The question now is at which biaxial strain in the (010) plane the strain normal to the plane of NbReMo2S8 (Imm2) reaches 0.546 %, to within 0.050 %. I answer it with PBE+D3(BJ) calculations in VASP 6.6.1. Runs are possible at -1.5, -0.75, +0.75 and +1.5 %, and at no other settings.

To start, I take +0.75 % and get −0.257 %. The value so far is too low. Since a crystal that is stretched in a plane usually gets thinner across it, I move to −1.5 %, which gives 0.525 %. This is near enough to 0.546 %, and the search is finished.